Screening crystals of four elements for a chosen formation energy

Aim: find which of 9 crystals of four elements reaches a formation energy of -0.3785 eV/atom, give or take 0.0800 eV/atom. Method SevenNet-0, program SevenNet, one crystal at a time.

Earlier calculations give the following mean nearest-neighbour distance for the candidates:

| candidate | structure | mean nearest-neighbour distance (Å) |
|---|---|---|
| ScAl2InN4 | P2/m | 2.129 |
| TiZnBi2O6 | Amm2 | 1.943 |
| La2SnPbO6 | R-3 | 2.209 |
| GaInAg2Se4 | P222_1 | 2.561 |
| Li2TaNbO6 | Amm2 | 1.920 |
| Al2Cu2Au3Pd2 | P3m1 | 2.590 |
| SrLa2Hf3O9 | P-3m1 | 2.235 |
| Li6AsPO8 | P23 | 1.800 |
| ScPb2BiO6 | Fm-3m | 2.255 |

Among crystals of four elements, a larger mean nearest-neighbour distance has mostly gone with a higher formation energy in earlier results, so I let the mean nearest-neighbour distance guide my choice.

First candidate: SrLa2Hf3O9. Its formation energy comes out as -3.2497 eV/atom. Too low. I switch to a larger mean nearest-neighbour distance, choosing Al2Cu2Au3Pd2 at 2.590 Å: -0.3619 eV/atom. That is the one. I stop here.